Finding the strain along [100] under uniaxial stress at which CoBiTe (P2/m) reaches a target mean nearest-neighbour distance

To answer at which strain along [100] under uniaxial stress the mean nearest-neighbour distance of CoBiTe (P2/m) reaches 2.5911 Å within 0.0005 Å, runs with PBE in VASP 6.6.1 are carried out. Within this work, runs are possible at -1.2, 0, +1.2 and +2.4 % and at no other settings.

A first run is made at 0 % and gives 2.5841 Å. It is known that stretching a crystal usually moves its atoms apart. With the present value too low, the next run therefore uses +2.4 %, which yields 2.5913 Å. With this value inside the tolerance, the search is complete after two runs.